Pressure required for a specified change in volume per atom in ScZnTlC2 (P-4m2)

Objective: find the pressure at which the change in volume per atom of ScZnTlC2 (P-4m2) reaches -12.7 %, within 0.6 %. Method: PBE calculations in ABINIT. Only the settings 5, 10, 15 and 20 GPa can be run.

A first calculation at 15 GPa returns -15.9 %. The result is below the target. A second run at 10 GPa is needed to see which way to go, and it gives -12.4 %. This satisfies the tolerance, so no further runs are needed. Total: two runs. For reference, interpolating between runs gives about 10.43 GPa for exactly -12.7 %.